Finding the share of Ga replaced by Al at which ScGa3In2N6 (Cm) reaches a target lattice parameter a

The question is at which share of Ga replaced by Al the lattice parameter a of ScGa3In2N6 (Cm) reaches 12.3129 Å, within 0.0100 Å. This can be answered with calculations using PBE in the unnamed code. Runs can be set up at 0, 33.3, 66.7 and 100 %, but not at any setting other than these.

Starting at 66.7 %, the calculation gives 12.2643 Å. The result falls short of the target, but one point gives no direction. A run at 33.3 % gives 12.3113 Å. At 33.3 % the result, 12.3113 Å, is close enough to 12.3129 Å, so the search ends after two runs.